For ZrO2 (P2_1/c), we search for the strain along [001] under uniaxial stress that gives a density of 5.71 g/cm³, with a tolerance of 0.01 g/cm³. The calculations use rigid-ion Morse in LAMMPS. The available settings are -1, 0, +1 and +2 %. Nothing in between can be computed.

At +1 %, our first calculation gives 5.74 g/cm³.

A value that is too high has to be corrected, and because stretching a crystal usually lowers its density, the correction means going to +2 %. That run gives 5.71 g/cm³.

That falls within the tolerance, so the search is finished.